### Searching crystals of space group P4mm for a target density of states near the Fermi level

Among 12 crystals of space group P4mm, we look for one with a density of states near the Fermi level of 0.34 states/eV per atom, to within 0.02 states/eV per atom. Candidates are calculated one after another with PBE in CP2K. The crystal structures had been relaxed with rev-vdW-DF2 before these calculations.

The table below lists the mean atomic mass of every candidate, known beforehand.

| candidate | mean atomic mass (u) |
|---|---|
| MgCu3S4 | 43 |
| CuSn3O4 | 60 |
| Cr2GePbO6 | 48 |
| GeSnTe2 | 112 |
| CdSnSe2 | 97 |
| W4PCl | 134 |
| CdSnTe2 | 122 |
| CoRhSb2O6 | 50 |
| ZnCu3S4 | 48 |
| W4PBr | 141 |
| CdCu3S4 | 54 |
| W4PI | 149 |

Earlier results hold a useful trend for crystals of space group P4mm. Their densities of states near the Fermi level mostly rise with their mean atomic masses, so a higher mean atomic mass points to a higher density of states near the Fermi level, and this guides the choice.

Starting with ZnCu3S4, the density of states near the Fermi level comes out as 0.37 states/eV per atom. This is too high, so the next candidate has a lower mean atomic mass: MgCu3S4, at 43 u. It gives 0.34 states/eV per atom. This is the crystal sought. It was found after two runs.